**Finding the wanted Debye temperature among crystals of space group R3m that contain germanium**

Which of 10 crystals of space group R3m that contain germanium has a Debye temperature of 135.36 K, within 10.00 K? We calculate the Debye temperature for one candidate at a time with PET-OMat-S in UPET 0.3.1.

Previous calculations provide the mean nearest-neighbour distance of each candidate. The table lists them.

```
candidate,mean nearest-neighbour distance (Å)
GeSn4Te4S,2.97
SiGePbC,2.13
Ge2SnN4,2.00
Si4Ge4SnC,2.30
Si7Ge4C3,2.11
Si4Ge5Pb,2.46
VGaGeC,2.04
Zn2AuPdGe2,2.59
LiFe3Co3SiGe3,2.39
Zn2AuPtGe2,2.59
```

For crystals of space group R3m that contain germanium, earlier results link a larger mean nearest-neighbour distance to a lower Debye temperature in most cases. The choice of candidates follows this rule.

The first candidate is Si4Ge5Pb. Its Debye temperature comes out as 302.23 K. This is too high, so the next candidate has a larger mean nearest-neighbour distance: Zn2AuPdGe2, with 2.59 Å. It gives 133.44 K. This crystal meets the target of 135.36 K, and the search stops here.